The task: find the biaxial strain in the (0001) plane at which CdHgSeS (R3m) has a mean nearest-neighbour distance of 2.524 Å, give or take 0.001 Å. Each trial is a vdW-DF-cx calculation run in SIESTA. Keep in mind that results can be obtained for -4.5, -3, -1.5 and 0 % only, so those are the settings we can check.

We start at 0 %. The result is 2.551 Å.

The value so far is too high. Since stretching a crystal usually moves its atoms apart, the next setting should be −1.5 %. It gives 2.542 Å.

The last two runs define a straight line that meets the target at around −4.5 %. At −4.5 %, the closest setting, we get 2.525 Å.

The result falls within the tolerance, so the search is finished after three runs.